Finding the biaxial strain in the (001) plane that gives NaCuO (I4/mmm) a chosen volume per atom

The question is which biaxial strain in the (001) plane gives NaCuO (I4/mmm) a volume per atom of 14.84 Å³, with a tolerance of 0.04 Å³. Runs with PBE in Quantum ESPRESSO settle it. We can run the calculation only at -3.6, -2.4, -1.2 and 0 %.

A first calculation at 0 % returns 15.65 Å³. The value so far is too high. Since stretching a crystal usually gives it more volume, the next run moves to −2.4 %, which gives 15.13 Å³.

A straight line through the two latest runs meets the target near −3.7 %. The closest setting on offer is −3.6 %. It returns 14.85 Å³. With this value inside the tolerance, the search stops. It takes three runs in all.